## Finding the share of Si replaced by Sn that sets the volume per atom of SiGe (zinc blende)

The question is at which share of Si replaced by Sn the volume per atom of SiGe (zinc blende) reaches 30.25 Å³, within 0.40 Å³. Calculations with PET-OMat-S in UPET answer it. Runs are available only at 0, 25, 50, 75 and 100 %.

The search starts at 0 %. The result is 21.95 Å³. The starting setting was the most extreme one available. Its value fell short of the target. Settings on the far side do not exist, so the search moved the other way. With 25 %, the value is 23.73 Å³. The step went the right way. It did not reach the target, so 50 % is next. It gives 25.69 Å³. The last step went the right way but not far enough. The next run is at 75 %. It gives 27.81 Å³. The last change helped, but not enough. The next setting is 100 %. There the value is 30.00 Å³. This value lies close enough to the target of 30.25 Å³. The search is complete.